Using VASP 6.6.1 with mBJ, we look for the strain along [001] under uniaxial stress at which the band gap of MgCdTe2 (I-42d) comes to 2.61 eV, to within 0.01 eV. Relaxation of the structures had been done with PBEsol ahead of these runs. At settings other than 0, +1, +2 and +3 %, no runs can be done.

With 0 % as the starting point, the value is 2.63 eV. Too high: that was the outcome of the first run, made at the end of the available range. With the search now confined to one side, +2 % is tried next and gives 2.58 eV. Drawing a straight line through the last two points puts the target near +0.8 %, so +1 % comes next and gives 2.61 eV. The target of 2.61 eV is met within the tolerance, and the search is complete after three runs.